### Finding the biaxial strain in the (0001) plane at which Al2Ga3InN6 (P3m1) reaches a target in-plane stress

To find the biaxial strain in the (0001) plane that brings the in-plane stress of Al2Ga3InN6 (P3m1) to -5.473 GPa (tolerance 0.900 GPa), we ran a series of PET-MAD-S 1.6 calculations in UPET 0.3.1. Within this study, runs can be made at -2.4, -1.2, +1.2 and +2.4 % and at no other setting.

The first run, at -2.4 %, gives -10.241 GPa. At this stage the result was too low. It is known that more stretching needs more tensile stress, so -1.2 % was chosen next, giving -4.918 GPa. No further settings were tried, as this value falls within the tolerance. The search thus required two runs.